Searching crystals that contain cobalt for a target bulk modulus

The task is to find, among 10 crystals that contain cobalt, one with a bulk modulus of 175.8 GPa (within 3.0 GPa). Candidates are calculated one by one using PET-OMat-S in UPET. Earlier calculations give the volume per atom for each candidate:

```
candidate	volume per atom (Å³)
Fe2CoGe (F-43m)	11.7
Co3PdSi4 (Pm)	12.6
CoNiSn (P3m1)	13.8
VCoNi3Mo (C2)	11.8
CoNiPd2Ge2 (P-6m2)	13.5
Co3Re (Imm2)	11.7
ScHfCo2 (P4/mmm)	15.5
Ti4Co3Ni (Im-3m)	13.3
Fe2Co2Ni3Pt (I4mm)	11.7
Fe6Co5Ni (Cmmm)	11.5
```

We can use a trend seen before in crystals that contain cobalt: a larger volume per atom mostly comes with a lower bulk modulus. It points to the next candidate.

We start with CoNiPd2Ge2 and get 169.6 GPa. The result is too low. We move to Ti4Co3Ni, whose volume per atom is smaller at 13.3 Å³, and get 151.0 GPa. Against the rule of thumb, Ti4Co3Ni ends up further from the target. The volume per atom is not the only thing that matters here. Since the result is too low, we turn to Co3PdSi4, which has a smaller volume per atom (12.6 Å³). It gives 175.2 GPa. Found it after three runs. The search ends.